Selection from point defects in crystals that contain tellurium on the basis of maximum gap near the Fermi level

This memo sets out a search among 9 point defects in crystals that contain tellurium for a maximum gap near the Fermi level of 0.34 eV within 0.03 eV, calculating one candidate at a time with r2SCAN in GPAW. Values of distance to the site's neighbours from earlier calculations are available for all candidates and are given here.

```
candidate  crystal structure                      defect  mean distance to neighbours (Å)
WTe2                       –             12.5% Sb, sheet                            2.764
GeTe                     R3m  Ga-doped, cell of 32 atoms                            3.029
Te                    P3_121                    11.1% Ca                            3.160
Pb3TeS2                P-3m1  Se-doped, cell of 24 atoms                            3.124
ZnCdTe2                 P3m1                      25% As                            2.541
Ga2Te5                  I4/m                      25% Zn                            2.661
GeSnTeS                  R3m                     14.3% P                            2.795
Cd3Hg2Te5                R3m  Sb-doped, cell of 30 atoms                            2.745
ZnHgTeS                  R3m  Li-doped, cell of 28 atoms                            2.549
```

The selection draws on earlier results for point defects in crystals that contain tellurium, in which a larger distance to the site's neighbours has mostly been accompanied by a smaller maximum gap near the Fermi level.

First candidate: ZnCdTe2 with 25% As, giving a maximum gap near the Fermi level of 0.93 eV.

Being too high, this points towards a larger distance to the site's neighbours. The candidate Ga-doped GeTe, with a distance to the site's neighbours of 3.029 Å, gives 0.33 eV.

This is the crystal sought, and the search ends after two runs.